The question is which of 12 crystals that contain lanthanum has a formation energy of −3.7379 eV/atom, within 0.1000 eV/atom. The formation energy is calculated with vdW-DF-C09 in SIESTA 5.4.2, one candidate at a time.

The following table gives each candidate with its mean atomic mass, known beforehand.

| candidate | structure | mean atomic mass (u) |
|---|---|---|
| La3TiAl2O9 | P4/mmm | 44.17 |
| LaNi2Ge2 | I4/mmm | 80.31 |
| LaYScAlO6 | R3 | 39.57 |
| Ba3LaTaAl3O12 | Amm2 | 50.24 |
| LaBiO3 | R3c | 79.18 |
| LaGaAu | P6_3/mmc | 135.20 |
| LaAu | CsCl type | 167.94 |
| La2Al4Cu3Ag3 | Amm2 | 75.00 |
| La2Al4Ag3Pd3 | Amm2 | 85.72 |
| LaGa2 | Imma | 92.79 |
| LaTe3 | Cmcm | 130.43 |
| LaAg2 | cubic Laves | 118.22 |

Among crystals that contain lanthanum, a higher mean atomic mass mostly goes with a higher formation energy. Earlier results show this. The search uses it as a guide.

First, LaGaAu is tried. Its formation energy is −0.7572 eV/atom. Too high. The next pick is Ba3LaTaAl3O12, whose mean atomic mass is lower, at 50.24 u. It gives −3.4106 eV/atom. The last two results define a straight line. It reaches the target near a mean atomic mass of 39.76 u. LaYScAlO6 is the nearest candidate left, at 39.57 u. It gives −3.7358 eV/atom. This is the crystal looked for. The search concludes.